Biaxial strain in the (0001) plane needed for a given volume per atom in MgZnO2 (P3m1)

Which biaxial strain in the (0001) plane gives MgZnO2 (P3m1) a volume per atom of 11.551 Å³, to within 0.010 Å³? LDA runs in CP2K settle this. The accessible settings are limited to -1.5, -0.75, 0, +0.75 and +1.5 %.

Starting at 0 %, the result is 11.630 Å³.
-1.5 % is chosen next, because the value is too high and stretching a crystal usually gives it more volume. It gives 11.473 Å³.
The last two runs give a linear estimate of about -0.75 %. At -0.75 %, the nearest available setting, the result is 11.548 Å³.
The result is close enough to 11.551 Å³, and the search is complete after three runs.